## Setting the volume per atom of Fe2Co3Ni (Cm) by varying the biaxial strain in the (100) plane

At which biaxial strain in the (100) plane does the volume per atom of Fe2Co3Ni (Cm) reach 11.50 Å³, within 0.01 Å³? Runs with EAM in LAMMPS answer this. The choice is limited to 0, +0.75, +1.5 and +2.25 %, since calculations are possible at these settings and at no others.

The first run, at 0 %, gives 11.30 Å³. It is known that stretching a crystal usually gives it more volume. Because the current value is too low, the next run used +0.75 % and obtained 11.38 Å³. The last step went the right way but not far enough, so +2.25 % comes next. It gives 11.52 Å³. Since the target falls between the results at +0.75 % and +2.25 %, the next run is at +1.5 %, between them. It gives 11.45 Å³. No setting reaches the target. The neighbouring settings +1.5 % and +2.25 % bracket 11.50 Å³, but neither result is within the tolerance. The closer one is +2.25 %, at 11.52 Å³, and a straight line between the two results would reach the target at about +2.04 %.